**A chosen strain normal to the plane for Ge2SnO6 (C2), reached by varying the biaxial strain in the (001) plane**

The question is at what biaxial strain in the (001) plane the strain normal to the plane of Ge2SnO6 (C2) equals 1.2 %, give or take 0.1 %. Each run is an r2SCAN calculation in GPAW 26.7.0. Calculations can be done at -2.4, -1.2, +1.2 and +2.4 % and at no other setting.

The search begins at -1.2 %, with a result of 0.6 %.

The value so far is too low. Since a crystal that is stretched in a plane usually gets thinner across it, the next setting to try is -2.4 %. It gives 1.3 %. Close enough to the target of 1.2 %. The search ends after two runs.